The question is which biaxial strain in the (0001) plane gives Sc4Al2CuIr (R-3m) a volume per atom of 18.529 Å³, with a tolerance of 0.030 Å³. PBE calculations in VASP 6.6.1 settle it. The available settings are -1, -0.5, 0, +0.5 and +1 %. No other setting can be run.

A first run at 0 % yields 18.264 Å³. It is known that stretching a crystal usually gives it more volume. Because the current value is too low, the next run used +1 % and obtained 18.538 Å³.

Since the result is within the tolerance, the search ends. By interpolation between runs, the exact value 18.529 Å³ corresponds to about +0.967 %.